## Finding the pressure that gives Ni3PtSi2Ge2 (Pm) the wanted lattice parameter a

We're searching for the pressure that gives Ni3PtSi2Ge2 (Pm) a lattice parameter a of 5.375 Å, plus or minus 0.003 Å, by running PBE in VASP 6.6.1 at several settings. We can only run the calculation at a fixed set of settings, namely 0, 1.5, 3 and 6 GPa.

Starting at 0 GPa, the result is 5.391 Å. The value so far is too high. We know that pressure usually shortens the lattice parameters, so the next setting should lie on the side that corrects this. That points to 3 GPa, which gives 5.358 Å.

A straight line through the last two results hits the target at roughly 1.5 GPa. The nearest setting to that is 1.5 GPa, which gives 5.375 Å. Since this is within the tolerance of the target value, there is no need for another run.